Searching crystals that contain gallium for a given minimum direct gap

We want to find, among 13 crystals that contain gallium, one with a minimum direct gap of 0.452 eV (within 0.100 eV). Each candidate is calculated in turn using HSE06 in VASP. The atomic positions and cell shapes were taken from a prior PBEsol relaxation.

For each candidate, the known mean atomic mass is given in the following table.

| candidate | structure | mean atomic mass (u) |
|---|---|---|
| Ga4InSb5 | I-4m2 | 100 |
| YScGaN3 | Imm2 | 41 |
| Ga2PN | P-4m2 | 46 |
| ScGaCu2O4 | P-3m1 | 38 |
| AlGaBiP | Pmm2 | 84 |
| AlGaBN3 | P3m1 | 25 |
| RbHf2GaO6 | P4/mmm | 61 |
| Sr3NbGaO7 | I4mm | 45 |
| GaIn3As4 | P3m1 | 89 |
| CaLi3GaTe4 | P-43m | 71 |
| AlGa2AsP2 | Cm | 51 |
| Ga3SbP2 | I-4m2 | 65 |
| Ga2In2As3P | P3m1 | 78 |

In crystals that contain gallium, the mean atomic mass and minimum direct gap have tended to move in opposite directions in earlier results: a higher mean atomic mass mostly means a smaller minimum direct gap. That guides the search.

The first candidate is AlGaBN3, with a minimum direct gap of 4.731 eV. The value is above the target. A crystal with a higher mean atomic mass is needed, so I took GaIn3As4 (mean atomic mass of 89 u), and it gives 0.391 eV. So this is the one, and the search ends after two runs.